## Finding the pressure that gives Zr3MoN4 (Cmmm) a chosen lattice parameter b

We asked at which pressure the lattice parameter b of Zr3MoN4 (Cmmm) reaches 8.860 Å, to within 0.006 Å, and answered this with PBEsol calculations in the unnamed plane-wave code. Only the settings 0, 3, 6 and 12 GPa are accessible in these calculations.

We started at 0 GPa, which gives 8.973 Å. At this point the value is too high. It is known that pressure usually shortens the lattice parameters. Following this, we chose 6 GPa, which gives 8.913 Å. A straight line through the last two runs reaches the target at about 11.3 GPa. The nearest available setting is 12 GPa, which gives 8.858 Å. The result falls within the tolerance, which completes the search after three runs.